Target change in volume per atom of CuPt (P4/mmm): scan over pressure

The aim was to find the pressure at which the change in volume per atom of CuPt (P4/mmm) reached -2.2 %, within 0.1 %. This was answered with PBE calculations in GPAW. No runs were possible between or beyond the listed settings, which were 1.5, 3, 4.5 and 6 GPa.

The search began at 3 GPa, which gave -1.5 %. The value was too high. With only one run, the direction was unknown, so a second run followed at 1.5 GPa, giving -0.8 %. A straight line through the last two runs reached the target at about 4.5 GPa. The nearest setting available, 4.5 GPa, gave -2.2 %. That met the target of -2.2 % within the tolerance, so the search stopped.